This brief looks among 13 crystals that contain zinc for one with a Debye temperature of 547.8 K, with a tolerance of 10.0 K. Runs use r2SCAN in the unnamed code, one candidate at a time. Earlier calculations supply the following volumes per atom for the candidates.

```
candidate,structure,volume per atom (Å³)
TiZnCu2Se2S2,Fmm2,20.307
ZnS,P6_3mc,19.569
ZnTe,rock salt,23.502
ZnFe2Co4Si,P4/mmm,11.027
MgZnHgTe3,P3m1,32.574
ZrZn2,cubic Laves,16.475
ZnHgSe2,Cm,25.954
ZnGa2CdCu2S6,P1,19.790
ZnSe,R3m,22.747
Sr2ZnAsP,Cmc2_1,26.256
Zn5HgTe5S,P3m1,28.113
ZnCd3Se4,P-43m,27.203
ZnCd2Co6Si3,Cmmm,11.870
```

Earlier results for crystals that contain zinc show that those with a larger volume per atom mostly have a lower Debye temperature. I use this to guide the choice. Starting with Sr2ZnAsP, I obtain 288.6 K. Since the value falls short, I move to a smaller volume per atom and choose ZnCd2Co6Si3 (11.870 Å³). The result is 484.5 K. Below the target, so the next candidate should have a smaller volume per atom. ZnFe2Co4Si, at 11.027 Å³, gives 543.5 K. The result is close enough to 547.8 K. I take this crystal as the answer.